The task is to find, among 10 crystals of space group C2/m, one with a band gap of 0.70 eV within 0.09 eV. Candidates are calculated one by one with PBEsol+D3 in GPAW 26.7.0. Relaxation of the crystal structures was done first, with PBE+D3(BJ). The mean atomic mass of each candidate is already known:

```
candidate	mean atomic mass (u)
BiSbTeSe2	123.3
GaIn2Se3	89.4
InBr3	88.6
InSe	96.9
Mg2SnBr6	71.9
SnSeS	76.6
GaCuI4	106.8
Ga3SeS2	58.7
CdHgBr4	105.4
Mg2BrCl3	39.1
```

The search is guided by a trend seen in earlier results for crystals of space group C2/m: where the mean atomic mass is higher, the band gap is mostly smaller.

The first candidate is Mg2BrCl3, with a band gap of 5.03 eV.

The result is too high. A crystal with a higher mean atomic mass follows, GaCuI4 at 106.8 u, and gives 0.00 eV.

A straight line through the last two results puts the target at a mean atomic mass of about 97.4 u. Of the crystals left, InSe comes nearest (96.9 u) and gives 0.49 eV.

Drawing a straight line through the last two results gives a mean atomic mass of about 92.7 u. GaIn2Se3, with 89.4 u, lies nearest and yields 0.74 eV.

The result lies within the tolerance, so this crystal is the one sought. The search took four runs.